We searched 16 crystals that contain tantalum for a crystal whose formation energy equals −0.9694 eV/atom to within 0.1000 eV/atom, calculating one candidate at a time with PBEsol in GPAW 26.7.0.

The table below gives the mean nearest-neighbour distance for each candidate, as obtained in previous calculations.

| candidate | mean nearest-neighbour distance (Å) |
|---|---|
| Ta5As6 (P6_3/mcm) | 2.58 |
| TaNbSe8 (P422) | 2.56 |
| TaNb3As2P2 (Cm) | 2.54 |
| HfTaSi4 (Amm2) | 2.54 |
| TaNb2WP4 (Amm2) | 2.48 |
| ZrHf4Ta5Si6 (P3) | 2.64 |
| TaNbMo2 (Pmmm) | 2.74 |
| LaTaO4 (Cmmm) | 2.05 |
| Li2TiTa (Pmm2) | 2.70 |
| HfTa2 (cubic Laves) | 2.90 |
| TaMnAl10 (P312) | 2.70 |
| Ba2TaSbO6 (P4/mmm) | 2.22 |
| TaNbW2 (P4/mmm) | 2.78 |
| TaVO4 (Cmc2_1) | 1.94 |
| SrTa2Ag2Te7 (I4/mmm) | 2.82 |
| Ta2NbMoC4 (C2/m) | 2.19 |

For crystals that contain tantalum, previous results indicated that a larger mean nearest-neighbour distance was mostly accompanied by a higher formation energy. This trend was used to choose the next candidate.

For TaNbSe8, the first crystal calculated, the result was −0.5706 eV/atom.

As the last result was too high, the search moved to a smaller mean nearest-neighbour distance and took TaNb2WP4 (2.48 Å), giving −0.9487 eV/atom.

This crystal was therefore the one sought, and the search ended.